## Locating the biaxial strain in the (010) plane at which Si2GeSnC2 (Imm2) attains a prescribed density

This section follows a search for the biaxial strain in the (010) plane that gives Si2GeSnC2 (Imm2) a density of 5.142 g/cm³, within 0.007 g/cm³, the density being calculated with LDA in SIESTA 5.4.2. The search is confined to the settings -0.75, 0, +0.75 and +1.5 %, since these are the only ones at which a run can be made.

The search opens with a run at +0.75 %, which gives 5.096 g/cm³. It is known that stretching a crystal usually lowers its density. With the current value too low, this fixes the side on which the search must continue, and the run with 0 % returned 5.141 g/cm³. This meets the target 5.142 g/cm³ within the tolerance, which concludes the search after two runs.